The question is this. At what pressure does the mean nearest-neighbour distance of WSi2 (I4/mmm) reach 2.5667 Å, within 0.0020 Å? We answer it with PBEsol calculations in VASP 6.6.1. Only a fixed set of settings is allowed: 0, 4, 8, 12 and 16 GPa.

Run one, at 0 GPa, returns 2.5964 Å. So far the value is too high. Since pressure usually brings the atoms closer together, the search moves to 4 GPa. The result is 2.5863 Å. From the last two runs, a linear estimate gives roughly 11.8 GPa. The closest setting we can use is 12 GPa. There the value is 2.5680 Å. The target is met, so the search finishes.

All of these runs are collected in the following table. They appear in the order they were carried out.

| pressure (GPa) | mean nearest-neighbour distance (Å) |
|---|---|
| 0 | 2.5964 |
| 4 | 2.5863 |
| 12 | 2.5680 |